Search across 10 crystals that contain titanium. Target formation energy: -1.69 eV/atom ± 0.10 eV/atom. Each candidate is run with MACE-MPA-0 in MACE.

Mean nearest-neighbour distance of the candidates, from earlier calculations:

```
candidate  structure  mean nearest-neighbour distance (Å)
BaSrTi2O6      Fm-3m                               2.1600
TiSnS           P3m1                               2.5824
TiFeCoNi        Pmm2                               2.5319
TiNbN2         P-3m1                               2.1623
TiTaAl4         Imma                               2.7218
TiB2        I4_1/amd                               1.9442
TiCd          P4/nmm                               2.8717
TiMnSb2        P-3m1                               2.7393
SrTi2SnO6     P4/mmm                               2.1335
RbTiSeO         Pmm2                               2.3275
```

Guide for the selection: in earlier results for crystals that contain titanium, mean nearest-neighbour distances and formation energies mostly rise together.

Run 1, TiTaAl4: -0.34 eV/atom.

This is too high, so a crystal with a smaller mean nearest-neighbour distance comes next: RbTiSeO, whose mean nearest-neighbour distance is 2.3275 Å. It gives -1.63 eV/atom.

That matches the target of -1.69 eV/atom, so this crystal is the answer. Search closed after two runs.